This workflow searches for the biaxial strain in the (010) plane that brings the density of Fe2CoNiB4 (Pm) to 7.36 g/cm³ (tolerance 0.01 g/cm³). Each run is a PBEsol calculation in VASP. Calculations can be carried out only at 0, +1, +2 and +3 %, so any answer is restricted to these settings.

A first calculation at 0 % returns 7.39 g/cm³. At this point the result is too high. It is known that stretching a crystal usually lowers its density, so the search moves to +1 %, obtaining 7.32 g/cm³. The workflow reports no suitable setting. The target, 7.36 g/cm³, falls between the results of the adjacent settings 0 % and +1 %, and neither is within the tolerance. 0 % is the closer, giving 7.39 g/cm³. A linear estimate puts the crossing at about +0.4 %.